We determine, with r2SCAN in VASP 6.6.1, the strain along [010] under uniaxial stress at which Sn3Te2Se (C2/m) attains a density of 6.268 g/cm³ to within 0.004 g/cm³. Calculations are available only at -1.6, -0.8, 0, +0.8 and +1.6 %.

At 0 %, the result is 6.246 g/cm³.

The result so far is too low. Given that stretching a crystal usually lowers its density, -0.8 % is run next and yields 6.266 g/cm³.

With this result within tolerance, the search for 6.268 g/cm³ ends.